**Control of mean nearest-neighbour distance in GeC7 (P-43m) by biaxial strain in the (001) plane**

The task is to determine the biaxial strain in the (001) plane at which the mean nearest-neighbour distance of GeC7 (P-43m) reaches 1.6495 Å, within 0.0008 Å. This is addressed by calculations with PBE in VASP. Calculations are available only at the following settings: -1, -0.5, 0, +0.5 and +1 %.

The first run, at 0 %, gives 1.6547 Å. At this stage the result is too high. It is known that stretching a crystal usually moves its atoms apart. The search therefore moves to -1 %, where the value is 1.6447 Å. Drawing a straight line through the two most recent results gives an estimate of about -0.52 %. At -0.5 %, the nearest setting available, the value is 1.6497 Å. The result is close enough to the target, and the search stops after three runs.